### A worked example: shear strain between [001] and [010] and the mean nearest-neighbour distance of Cu5AuSn6 (C2/m)

Our question: at what shear strain between [001] and [010] does the mean nearest-neighbour distance of Cu5AuSn6 (C2/m) reach 2.5754 Å, within 0.0006 Å? We answer it with PBEsol calculations in VASP 6.6.1. Keep in mind that we cannot pick any setting we like. Runs exist for 0, +2.25, +4.5 and +6.75 % and nothing else.

Our starting point is 0 %. There the value is 2.5866 Å. We started at the extreme setting. The value was too high. So we can only move in one direction, and +4.5 % comes next. It gives 2.5789 Å.

A linear estimate gives about +6.5 %. We pick +6.75 %, the closest available setting. The run gives 2.5755 Å. The result lies within the tolerance. The search is over after three runs.